We look for the pressure that gives WSnO5 (I4mm) a lattice parameter c of 9.508 Å, within 0.100 Å, using SevenNet-0 calculations in SevenNet. The available runs cover 0, 5, 10, 15 and 20 GPa and nothing in between.

Starting from 20 GPa, the calculation gives 7.482 Å. It is known that pressure usually shortens the lattice parameters. With the current value too low, the search moves to 10 GPa and obtains 8.436 Å.

Treating the change between the last two runs as linear, we expect the target near -1.2 GPa. The run at 0 GPa, the nearest available, gives 9.454 Å. The value meets the target of 9.508 Å within the tolerance. The search is complete after three runs.